We want to know at which biaxial strain in the (0001) plane the band gap of Sr2HgB2O6 (R-3m) comes to 2.061 eV, give or take 0.005 eV. The calculations were done with LAK in VASP. These values were computed on structures that had already been relaxed with r2SCAN. Keep in mind that we can run it at -3, -2, -1 and 0 %, and at no other setting.

I started at 0 %, which gave 2.082 eV. Next comes −2 %, with a result of 2.025 eV. The reason for this choice is that the first run, at an end of the available settings, gave a value that was too high, which leaves only one side open. A straight line through the last two runs reaches the target at about −0.7 %. The nearest setting available is −1 %, which gave 2.058 eV. This result is close enough to 2.061 eV, so no further runs are needed. The search took three runs in total.